We have 11 crystals that contain cobalt, and we want the one whose density comes to 7.1 g/cm³, give or take 0.2 g/cm³. Each candidate gets its own PBEsol calculation in the unnamed code. For every candidate we already know the mean atomic mass, listed below.

| candidate | structure | mean atomic mass (u) |
|---|---|---|
| LiTiCo6C2 | P4/mmm | 43 |
| Co2Ni2Ag | R-3m | 69 |
| MnCoNi4Pt2Mo8 | I4/mmm | 94 |
| Co3Ir | Cmmm | 92 |
| MnCo5Ni2 | I4/mmm | 58 |
| Co3Cu3Sn2 | R3m | 76 |
| Mn2CoPt | P4/mmm | 91 |
| Al2Co3Ag3 | Fmmm | 69 |
| Fe2Co3Ni2Pd | Pmmm | 64 |
| Co2Sn3Pb | Fmm2 | 114 |
| Co3Ag3Sn2 | P4mm | 92 |

We can use a trend from earlier results: among crystals that contain cobalt, the mean atomic mass and the density mostly rise together. So when the density should be higher, we pick a candidate whose mean atomic mass is higher. Starting with Mn2CoPt, the density is 13.0 g/cm³. Too high. LiTiCo6C2, whose mean atomic mass is 43 u, is lower in mean atomic mass and gives 7.1 g/cm³. That matches the target of 7.1 g/cm³, and we can stop after two runs.